For CrI3 (BiI3 type), we seek the pressure at which the shortest interatomic distance comes to 2.710 Å within 0.002 Å, using PBE+D3(BJ) calculations in the unnamed code. Calculations are available only at 0, 0.3, 0.7, 1.5 and 3 GPa, so the answer must be chosen from these settings.

A first calculation at 1.5 GPa yields 2.691 Å. The value so far is too low. Since pressure usually brings the atoms closer together, the next run uses 0.3 GPa, which gives 2.706 Å. A straight line through the last two runs reaches the target near -0.02 GPa. The nearest available setting, 0 GPa, gives 2.711 Å. This meets the target of 2.710 Å within the tolerance, and no further runs are needed.

The table below lists all runs described above, in the order in which they were performed.

```
pressure (GPa),shortest distance (Å)
1.5,2.691
0.3,2.706
0,2.711
```